## Selecting among films with (100) faces a crystal with a prescribed net spin moment per atom

From 10 films with (100) faces, a crystal is to be identified whose net spin moment per atom is 0.9 μB, within 0.1 μB. The net spin moment per atom is obtained one candidate at a time from r2SCAN calculations in the unnamed code. The crystal structures had been relaxed with PBEsol before these calculations.

Earlier calculations give the following values of density of states near the Fermi level for the candidates.

| candidate | crystal structure | film | DOS within 0.2 eV of the Fermi level (states/eV per atom) |
|---|---|---|---|
| Fe2Co4Ni(100) | – | 10 Å, Co at the surface | 0.79 |
| V5S2O8(100) | – | 11 Å, S at the surface | 0.36 |
| Co3Ru3Si3Ge2Sn(100) | – | 14 Å, Sn at the surface | 0.42 |
| Mg3Fe3Br2F10(100) | – | 10 Å, Br at the surface | 0.43 |
| Co2Ni3Pd(100) | – | 8 Å, Co at the surface | 1.04 |
| Mn2Fe2Co(100) | C2/m | 11.5 Å | 0.80 |
| Mn3Co3Br2F10(100) | – | 10 Å, Br at the surface | 0.19 |
| Fe2Co3NiPt(100) | – | 10 Å, Pt at the surface | 0.78 |
| FeP(100) | Pnma | 5.1 Å | 0.76 |
| Th5Mn4Pd6Si10(100) | – | 10 Å, Mn at the surface | 0.54 |

Since earlier results for films with (100) faces show that a higher density of states near the Fermi level mostly accompanies a larger net spin moment per atom, this relation serves as a guide in choosing among the candidates.

The first candidate is Mg3Fe3Br2F10(100), whose net spin moment per atom comes out as 0.7 μB. To raise the result, the search moves to a higher density of states near the Fermi level: Th5Mn4Pd6Si10(100), with 0.54 states/eV per atom, gives 0.6 μB. The rule of thumb fails for Th5Mn4Pd6Si10(100), whose result moved away from the target. The density of states near the Fermi level is thus not decisive on its own, and further candidates are calculated. Since the value is too low, a candidate with a higher density of states near the Fermi level is chosen, namely Fe2Co3NiPt(100) (0.78 states/eV per atom). The calculation gives 1.8 μB. To lower the result, the search moves to a lower density of states near the Fermi level: FeP(100), with 0.76 states/eV per atom, gives 0.8 μB. This crystal is therefore the one sought, and the search ends.